We sought the pressure at which the elastic constant C12 of ZrCo2Si2 (I4/mmm) reaches 175 GPa, within 4 GPa. The elastic constant C12 was calculated with PBEsol in VASP 6.6.1. Only 0, 5, 10, 15 and 20 GPa are available as settings for the runs.

The first run, at 0 GPa, gives 132 GPa.

Since the first run used an extreme setting and came out too low, the search could only continue in one direction. 10 GPa was next and gave 173 GPa. The target was 175 GPa, and this result is within the tolerance. The search ended after two runs.